The target is a mean nearest-neighbour distance of 2.123 Å, within 0.030 Å, among 10 crystals that contain lithium. Calculations with PBEsol+D3(BJ) in GPAW were done for one candidate at a time.

The following table lists the known mean atomic mass of each candidate.

```
candidate     structure  mean atomic mass (u)
LiAlC      half-Heusler                 15.31
LiGaC      half-Heusler                 29.56
Li2Zn2SbP         P-4m2                 49.56
LiGaO2             R-3m                 27.17
LiTlC      half-Heusler                 74.44
LiAlO2         P6_3/mmc                 16.48
Li2S           P6_3/mmc                 15.31
LiC            I4_1/acd                  9.48
LiInC      half-Heusler                 44.59
Li2GaAu           F-43m                 70.14
```

In earlier results for crystals that contain lithium, the mean atomic mass and the mean nearest-neighbour distance mostly rise together, with a higher mean atomic mass going with a larger mean nearest-neighbour distance, and this guided the choice.

For the first candidate, LiTlC, the mean nearest-neighbour distance is 2.358 Å. Since the result is too high, I moved to Li2Zn2SbP, whose mean atomic mass is lower at 49.56 u, and this gives 2.505 Å. This is further from the target than before, despite the mean atomic mass of Li2Zn2SbP, so the mean atomic mass alone cannot guide the search. I carried on nonetheless. Since the result is too high, I moved to LiAlO2, whose mean atomic mass is lower at 16.48 u, and this gives 1.807 Å. The last two results give a linear estimate of about 31.46 u for the mean atomic mass. Among those left, LiGaC comes nearest at 29.56 u, and its result is 2.138 Å. This is close enough to 2.123 Å to meet the tolerance, so this crystal is the one that was wanted.